### How to set the pressure so that ZrHfSnO6 (P3m1) reaches a chosen effective electron mass

The question is at which pressure the effective electron mass of ZrHfSnO6 (P3m1) reaches 0.725 mₑ, within 0.006 mₑ. I answered it with PBEsol calculations in GPAW 26.7.0. Before these calculations, the structures had been relaxed with a different method, PBE. Only the following settings are available for the runs: 0, 5, 10 and 15 GPa.

At 0 GPa the result is 0.648 mₑ. Since the opening run sat at an extreme of the available settings and fell short, there is only one direction left to go. The next choice is therefore 5 GPa, which gives 0.685 mₑ.

The linear estimate through the last two runs is about 10.4 GPa. Running the nearest setting, 10 GPa, gives 0.726 mₑ. The result is within the tolerance around the target, which ends the search after three runs.